We're looking through 12 crystals of three elements for a volume per atom of 11.37 Å³, with a tolerance of 0.60 Å³. The volume per atom of each candidate is calculated with MACE-MPA-0 in MACE as we go.

Each candidate comes with a known mean atomic mass:

```
candidate  structure  mean atomic mass (u)
VMoSi4          F222                    43
Nb4AlC3     P6_3/mmc                    54
NbInO4          Cmmm                    45
ZnGeO3           R32                    37
Y2AsBr3       P4/mmm                    82
ZnGa2O4          R3m                    38
Mg2Pb3As3       P4mm                   112
Co4CuPd       P4/mmm                    68
Fe3Ni8Pt        Pmmm                    69
Nb2WMo2         Fmm2                   112
ZnCuS2        Pmc2_1                    48
ScNb3Al12       P4mm                    40
```

Earlier results for crystals of three elements show that those with a higher mean atomic mass mostly have a larger volume per atom, so we use that to choose.

The first candidate is Co4CuPd, and it gives 15.00 Å³. That is too high, so a crystal with a lower mean atomic mass comes next: Nb4AlC3, with a mean atomic mass of 54 u. It gives 13.09 Å³. A linear estimate from the last two results suggests a mean atomic mass of roughly 41 u. The nearest remaining candidate is ScNb3Al12, with 40 u, and it gives 15.98 Å³. So ScNb3Al12 is a step the wrong way, which tells us there's more to this than the mean atomic mass. Since the result is too high, the next candidate has a lower mean atomic mass. For ZnGeO3 (37 u), we obtain 10.24 Å³. The result lies below the target. The next candidate therefore has a higher mean atomic mass, namely ZnGa2O4 at 38 u, and gives 11.12 Å³. So this is the crystal we were looking for.